Adjusting biaxial strain in the (0001) plane to reach a target volume per atom in CaMg2Sb2 (P-3m1)

Target for this search: a volume per atom of 26.783 Å³ for CaMg2Sb2 (P-3m1), within 0.030 Å³, set by choosing the biaxial strain in the (0001) plane. The runs are done with LDA in CP2K 2026.2. We can run the calculations at -1.5, -1, -0.5 and 0 %, and at no other settings.

At 0 %, the first result is 27.180 Å³. So far the result is too high. It is known that stretching a crystal usually gives it more volume. Following this, the search moves to -0.5 % and obtains 26.988 Å³. From the last two runs, a straight line puts the target at about -1.03 %. Closest to that is -1 %, with a result of 26.798 Å³. With this result inside the tolerance, no further runs are needed.